## Searching crystals of two elements for a target elastic constant C12

Using UPET 0.3.1 at the PET-MAD-S 1.6 level, I search 14 crystals of two elements for an elastic constant C12 of 45.6 GPa, with a tolerance of 5.0 GPa, calculating one candidate at a time. From earlier calculations, I have the following values of volume per atom for the candidates.

```json
[
  {"candidate": "V2Se5", "structure": "I4/mmm", "volume per atom (Å³)": 34.04},
  {"candidate": "TaGe", "structure": "I4_1md", "volume per atom (Å³)": 17.68},
  {"candidate": "Si7C", "structure": "P-43m", "volume per atom (Å³)": 17.23},
  {"candidate": "CdPd2", "structure": "P6_3/mmc", "volume per atom (Å³)": 17.15},
  {"candidate": "Au2Pb", "structure": "cubic Laves", "volume per atom (Å³)": 21.84},
  {"candidate": "GaPt3", "structure": "Cu3Au type", "volume per atom (Å³)": 14.94},
  {"candidate": "Ag3Sb", "structure": "Cu3Au type", "volume per atom (Å³)": 19.28},
  {"candidate": "Zn2Pt", "structure": "antifluorite", "volume per atom (Å³)": 17.37},
  {"candidate": "InN", "structure": "rock salt", "volume per atom (Å³)": 12.59},
  {"candidate": "ThAs", "structure": "CsCl type", "volume per atom (Å³)": 24.08},
  {"candidate": "GeO2", "structure": "rutile", "volume per atom (Å³)": 9.31},
  {"candidate": "Si7Ge", "structure": "I-42m", "volume per atom (Å³)": 20.46},
  {"candidate": "Li3Au", "structure": "Fm-3m", "volume per atom (Å³)": 15.32},
  {"candidate": "CuSe", "structure": "zinc blende", "volume per atom (Å³)": 20.04}
]
```

In earlier results for crystals of two elements, candidates with a larger volume per atom mostly showed a lower elastic constant C12. I choose the next candidate accordingly.

The first candidate is Si7Ge, for which I obtain 58.6 GPa. With the result above the target, I move to Au2Pb, whose volume per atom of 21.84 Å³ is larger. The calculation gives 82.3 GPa. Against expectation, Au2Pb moves the result away from the target. The volume per atom clearly does not tell the whole story. With the result above the target, I move to ThAs, whose volume per atom of 24.08 Å³ is larger. The calculation gives 47.2 GPa. The value agrees with 45.6 GPa within the tolerance, so this crystal is the answer to the search.